# Tuning the volume per atom of Si (I4/mmm) by share of Si replaced by Ge

We run CP2K with LDA at several values of the share of Si replaced by Ge until the volume per atom of Si (I4/mmm) lies within 0.10 Å³ of 20.63 Å³. We restrict the calculations to the settings 0, 37.5, 62.5, 87.5 and 100 %, since the setup admits no others.

At 37.5 %, the first calculation yields 21.48 Å³. The result exceeds the target. We test 62.5 % to learn which way the value moves and get 22.10 Å³. From a linear estimate through the last two points, the target lies at about 3 %. At the nearest setting, 0 %, we find 20.66 Å³. With this result inside the tolerance around the target of 20.63 Å³, the search concludes after three runs.